The aim is to identify which of 11 crystals that contain aluminium has a transverse speed of sound of 2.795 km/s, within 0.060 km/s. The transverse speed of sound is calculated for one candidate at a time, using PET-OMat-S in UPET 0.3.1. Values of the volume per atom from earlier calculations are available for each candidate and are shown in the table below.

```json
[
  {"candidate": "ZrMn6Al3As3", "structure": "P-6m2", "volume per atom (Å³)": 14.2},
  {"candidate": "TaAl10Cu", "structure": "R-3", "volume per atom (Å³)": 16.1},
  {"candidate": "Al5GaAs3N3", "structure": "P3m1", "volume per atom (Å³)": 16.3},
  {"candidate": "TiAl2", "structure": "fluorite", "volume per atom (Å³)": 19.9},
  {"candidate": "Al4Sb2AsP", "structure": "P1", "volume per atom (Å³)": 25.9},
  {"candidate": "AlMo2B2", "structure": "Cmmm", "volume per atom (Å³)": 11.1},
  {"candidate": "ScAl3In2N6", "structure": "Cm", "volume per atom (Å³)": 13.0},
  {"candidate": "AlCo2Mo", "structure": "Cmmm", "volume per atom (Å³)": 12.5},
  {"candidate": "LaPrAl2Si2", "structure": "Imm2", "volume per atom (Å³)": 22.5},
  {"candidate": "SrAlSn", "structure": "P-6m2", "volume per atom (Å³)": 29.9},
  {"candidate": "Al10CuMo", "structure": "R-3", "volume per atom (Å³)": 15.7}
]
```

The selection of candidates is guided by earlier results for crystals that contain aluminium, in which a larger volume per atom mostly goes with a lower transverse speed of sound.

The search begins with TiAl2. Its transverse speed of sound is calculated to be 2.313 km/s. The value lies below the target. The search therefore moves to Al10CuMo, whose volume per atom of 15.7 Å³ is smaller, and obtains 2.832 km/s. This crystal meets the criterion, and no further candidates need to be examined.